Calculations with PET-MAD-S 1.6 in UPET are used to find, among 10 crystals of space group P4/nmm, one whose elastic constant C33 equals 458.0 GPa within 10.0 GPa. One candidate is calculated at a time.

Each candidate's volume per atom has already been calculated. The values are given in the table below.

| candidate | volume per atom (Å³) |
|---|---|
| WSe3 | 32.271 |
| WS3 | 28.276 |
| VWN | 10.987 |
| YInN2 | 13.694 |
| LiBe2Ge2 | 14.437 |
| TaRuGe | 16.024 |
| NaSiSn | 26.100 |
| WO3 | 13.890 |
| HfSiSe | 18.452 |
| BaSrF4 | 17.947 |

In earlier results for crystals of space group P4/nmm, the elastic constant C33 was mostly lower when the volume per atom was larger. This tendency is used to select among the candidates.

Calculated first, HfSiSe has an elastic constant C33 of 64.3 GPa.

This result is too low. A crystal with a smaller volume per atom is therefore next. This is VWN, with a volume per atom of 10.987 Å³. It gives 451.7 GPa.

As the result falls within the tolerance, this crystal is the one the search was for.